Using r2SCAN in VASP, we look for the thickness of a film with (100) faces at which VWN2 (Imm2) reaches a density of states near the Fermi level of 0.52 states/eV per atom, allowing 0.02 states/eV per atom either way. Before these calculations, all structures were relaxed with PBE. Only a fixed set of settings is available for runs, namely 4.2, 5.7, 7.1 and 8.5 Å.

The first run, at 4.2 Å, gives 0.85 states/eV per atom. The first run already used the setting at one end of the range, and the result came out too high. That leaves only the settings on one side, so the next run uses 7.1 Å, which gives 0.51 states/eV per atom. That lands within the tolerance, so we are done after two runs.